### Locating the pressure that sets the lattice parameter a of AlGa6Sb7 (Imm2)

We searched for the pressure at which the lattice parameter a of AlGa6Sb7 (Imm2) equals 4.304 Å to within 0.008 Å. All runs used CHGNet 0.3.0 as implemented in the chgnet package. The accessible settings are restricted to 0, 1.5, 3 and 6 GPa.

The initial run at 0 GPa resulted in 4.396 Å.

So far the result is too high. It is known that pressure usually shortens the lattice parameters. The search therefore moves to 3 GPa. There the value is 4.283 Å.

Since the results at 0 GPa and 3 GPa bracket the target, we next ran at 1.5 GPa, which lies between them, and obtained 4.305 Å.

This meets the tolerance. In total, the search required three runs.

Between the runs, the value of 4.304 Å would be reached at roughly 1.57 GPa.